**Effect of biaxial strain in its plane on the film height of GeSb2Te2Se2 (single layer)**

This section determines, by rev-vdW-DF2 calculations in VASP, the biaxial strain in its plane for which the film height of GeSb2Te2Se2 (single layer) is 10.59 Å, within 0.02 Å. Runs are restricted to the settings 0, +1.2, +2.4 and +3.6 %.

The first run, at 0 %, gives 10.83 Å.
At the limit of the range the value obtained was higher than required. The search therefore moves inward to +2.4 %, for which the calculation gives 10.59 Å.
As this is within the tolerance of the target value, no further runs were made. The search required two runs.